Task: find which of 9 crystals that contain caesium has a refractive index of 1.9 within 0.1, calculating the refractive index with PBEsol in VASP 6.6.1 for one candidate at a time.

Earlier calculations give the band gap of each candidate:

\begin{tabular}{lr}
\hline
candidate & band gap (eV) \\
\hline
Cs2LiIrC6N6 (Fm-3m) & 5.36 \\
Cs2NaBiBr6 (Fm-3m) & 2.99 \\
Cs2TaNbO6 (Fm-3m) & 1.52 \\
Cs4BrCl3 (Im-3m) & 4.92 \\
Cs2NaInF6 (Fm-3m) & 5.49 \\
CsLuC2O6 (C2/c) & 4.30 \\
Cs2AgSbCl6 (Fm-3m) & 1.12 \\
CsCdBr3 (P6\_3/mmc) & 2.85 \\
CsHgAs3O6 (R3) & 1.51 \\
\hline
\end{tabular}

Earlier results for crystals that contain caesium show that those with a larger band gap mostly have a lower refractive index. This guides the choice.

First: Cs2LiIrC6N6, giving 1.7.

Too low. Next is CsLuC2O6, whose band gap is smaller (4.30 eV). Result: 1.7.

The result is too low. Cs2NaBiBr6, with the smaller band gap of 2.99 eV, follows and gives 1.9.

So this crystal is the one sought.